**Finding the biaxial strain in the (001) plane at which BaMnAsCl (Cm) reaches a set volume per atom**

For BaMnAsCl (Cm), find the biaxial strain in the (001) plane at which the volume per atom comes to 28.658 Å³ within 0.050 Å³. Each run is a calculation with vdW-DF-C09 in SIESTA 5.4.2. Only the following settings are available: 0, +1.2, +2.4 and +3.6 %.

The first run, at +2.4 %, gives 28.371 Å³. So far the result is too low, and stretching a crystal usually gives it more volume. This points to +3.6 % as the next setting. It gives 28.688 Å³. Since this lies within the tolerance of the target value, no further runs are needed. By interpolation, the setting for exactly 28.658 Å³ is about +3.49 %.